Among 9 crystals of the Cu3Au type, we seek one with a Fermi velocity of 3.482 ×10⁵ m/s (within 0.300 ×10⁵ m/s). Candidates are calculated singly, with PBE in GPAW, until one meets this. The calculations use structures that had previously been relaxed with PBEsol.

The mean atomic mass of each candidate is known already. The values are these:

```
candidate	mean atomic mass (u)
Ag3Pt	129.7
AuSn3	138.3
Cd3Pd	110.9
MnPt3	160.0
Mn3Pt	90.0
GaNi3	61.5
HfRh3	121.8
TiZn3	61.0
CoPd3	94.5
```

For crystals of the Cu3Au type, previous results indicate that the Fermi velocity is mostly higher where the mean atomic mass is higher. The search makes use of this when choosing the next crystal.

We start with MnPt3. Its Fermi velocity is 4.021 ×10⁵ m/s.

As the result lies above the target, the next choice is AuSn3, with a lower mean atomic mass of 138.3 u. It gives 9.711 ×10⁵ m/s.

The result for AuSn3 runs against the expected tendency and moves away from the target. Other things besides mean atomic mass must play a part, so the search continues. As the result lies above the target, the next choice is Mn3Pt, with a lower mean atomic mass of 90.0 u. It gives 3.638 ×10⁵ m/s.

This crystal is therefore the one we were looking for, and no further candidates need checking.